## Bulk modulus of crystals with the antifluorite structure: locating a target value

Problem: which of 11 crystals with the antifluorite structure has a bulk modulus of 89.35 GPa, within 2.00 GPa? The bulk modulus is calculated with LDA in VASP, one candidate at a time. From earlier calculations, the formation energy of every candidate is known. The values are:

\begin{tabular}{lr}
\hline
candidate & formation energy (eV/atom) \\
\hline
Pd2Si & -0.66 \\
Mg2Pb & -0.09 \\
Li2S & -1.46 \\
K2S & -1.18 \\
Cd2Ge & 0.11 \\
Na2Se & -1.07 \\
Zn2Si & 0.12 \\
Mg2Ge & -0.31 \\
Cd2Si & 0.21 \\
Na2S & -1.16 \\
Mg2Si & -0.18 \\
\hline
\end{tabular}

The choice is guided by earlier results for crystals with the antifluorite structure: in these, a higher formation energy mostly comes with a higher bulk modulus.

The search begins with K2S, which gives 23.69 GPa. Too low. Next is a crystal with a higher formation energy, namely Mg2Ge (-0.31 eV/atom), which gives 56.47 GPa. The value is below the target. The next candidate, Zn2Si, has a higher formation energy of 0.12 eV/atom and yields 89.37 GPa. This crystal meets the target 89.35 GPa within the tolerance, so it is the one sought. The search ends after three runs.